### Finding the pressure at which InTe (rock salt) reaches a target maximum zone-centre phonon frequency without LO shift

The goal is a maximum zone-centre phonon frequency without LO shift of 86.31 cm⁻¹ for InTe (rock salt), within 2.00 cm⁻¹, by adjusting the pressure. The runs below were done with PBE in VASP. Of all the settings one might want, only 0, 1.5, 3, 4.5 and 6 GPa can actually be computed.

Starting at 0 GPa, the calculation gives 78.00 cm⁻¹. The first run used a setting at one end of the range, and its value came out too low. That leaves only the settings on one side, so the next run uses 1.5 GPa. It gives 87.58 cm⁻¹.

This result is close enough to 86.31 cm⁻¹, and the search ends after two runs. Exactly 86.31 cm⁻¹ would lie at about 1.30 GPa, judging by interpolation between the runs.